Finding the biaxial strain in the (110) plane at which Mn2FeCo (P4mm) reaches a target in-plane stress

The task is set for Mn2FeCo (P4mm). At which biaxial strain in the (110) plane does its in-plane stress come to 3.03 GPa, within 0.40 GPa? Calculations with MEAM in LAMMPS are used to answer this. No settings other than -1.5, -0.75, +0.75 and +1.5 % can be used for the runs.

The search is started at +0.75 %. The result is 2.21 GPa.

The present value is too low. The side to search is set by a known relation: more stretching needs more tensile stress. Accordingly +1.5 % is used. It yields 4.25 GPa. No setting meets the tolerance. The target of 3.03 GPa lies between the results of +0.75 % and +1.5 %, which are neighbours among the available settings. Neither result is close enough. The nearest is obtained with +0.75 %, at 2.21 GPa. A straight line between the two results reaches the target at about +1.05 %.